Maximum zone-centre phonon frequency without LO shift of MoS2 (P6_3/mmc) as a function of biaxial strain in the (0001) plane

Problem: find the biaxial strain in the (0001) plane for which the maximum zone-centre phonon frequency without LO shift of MoS2 (P6_3/mmc) equals 456 cm⁻¹ within a tolerance of 1 cm⁻¹. Calculations use vdW-DF-cx in SIESTA 5.4.2. Consider only 0, +1.2, +2.4 and +3.6 %, since runs at any other setting are not possible here.

Start with +1.2 %. The result is 461 cm⁻¹.

Since the value is too high and one run does not fix the direction, a second point is taken at +3.6 %. It gives 449 cm⁻¹.

A linear estimate based on the last two runs gives about +2.2 %. At +2.4 %, the nearest available setting, the result is 455 cm⁻¹.

The result is within the tolerance of the target value, so no further run is needed. The search took three runs.